For HfH2 (I4/mmm), which biaxial strain in the (001) plane gives a Fermi velocity of 5.39 ×10⁵ m/s, within 0.05 ×10⁵ m/s? I find out by running r2SCAN calculations in the unnamed code. For this exercise, runs are possible at -1.6, -0.8, 0 and +0.8 % only.

Starting at 0 %, I obtain 5.14 ×10⁵ m/s.

Too low, but from one point I do not know which way to move. A second run at +0.8 % gives 5.38 ×10⁵ m/s.

The result lies within the tolerance, so I am done after two runs.